## Reaching a wanted mean nearest-neighbour distance in WMo2C3 (P-6m2) by adjusting the pressure

Using PBEsol in VASP 6.6.1, we search for the pressure at which the mean nearest-neighbour distance of WMo2C3 (P-6m2) equals 2.1734 Å to within 0.0008 Å. The calculations, however, can be carried out only at 0, 3, 6 and 9 GPa, so any answer has to come from among these settings.

The search opens with a run at 0 GPa, which gives 2.1846 Å. We know that pressure usually brings the atoms closer together. With the current value too high, this points us toward 6 GPa, and the run there gives 2.1737 Å. The result therefore lies close enough to the target of 2.1734 Å, and we stop after two runs.